### Controlling the volume per atom of ZnCdSn2O6 (R3) through the biaxial strain in the (10-10) plane

The question is at which biaxial strain in the (10-10) plane the volume per atom of ZnCdSn2O6 (R3) reaches 12.38 Å³, within 0.02 Å³. Calculations with MACE-MPA-0+D3(BJ) in MACE provide the answer. Calculations are available only at 0, +1, +2 and +3 %, so the search is confined to these settings.

The search begins at +3 %, where the value is 12.82 Å³.

Because stretching a crystal usually gives it more volume, a result that is too high points to the side of the range where +2 % lies, and the run at that setting gave 12.66 Å³.

A linear estimate based on the two most recent runs places the target near +0.3 %, so the next calculation is made at 0 %, the closest available setting. It yields 12.37 Å³.

That result falls within the tolerance, which brought the search to an end.

The runs described above are listed in the following table in the order in which they were carried out.

```
strain (%)  volume per atom (Å³)
3                          12.82
2                          12.66
0                          12.37
```